### Worked example: the uniaxial strain along z at which AlN (zinc blende) reaches a given shortest interatomic distance

The task is to find the uniaxial strain along z at which AlN (zinc blende) has a shortest interatomic distance of 1.892 Å, within 0.001 Å. Each trial is a PBEsol calculation in the unnamed code. The calculations can be carried out only at the following settings: -3, -2.5, -2, -1.5, -1, -0.5, 0, +0.5, +1, +1.5, +2 and +2.5 %.

The first run, at +2.5 %, gives 1.912 Å. Our value is too high at this stage. Since stretching a crystal usually moves its atoms apart, the next setting to try is +1.5 %, and it gives 1.905 Å. From a linear estimate, about -0.36 % should hit the target. The closest available setting is -0.5 %, and its result is 1.892 Å. That result is close enough to the target of 1.892 Å, and the search ends after three runs.